**Matching a wanted mean nearest-neighbour distance for SrNiO3 (P6_3mc) by adjusting the thickness of a film with (10-10) faces**

For SrNiO3 (P6_3mc), which thickness of a film with (10-10) faces brings the mean nearest-neighbour distance to 2.0097 Å, within 0.0009 Å? Each trial is an r2SCAN calculation in the unnamed code. The available settings are 4.6, 9.3, 13.9 and 18.5 Å. There are no runs at any other setting.

At 9.3 Å, the result is 1.9999 Å.
Too low, and one run alone gives no direction. At 13.9 Å the result is 2.0062 Å.
Closer, but not there yet. Further in the same direction, at 18.5 Å, we get 2.0095 Å.
This lies within the tolerance of the target, and the search is done.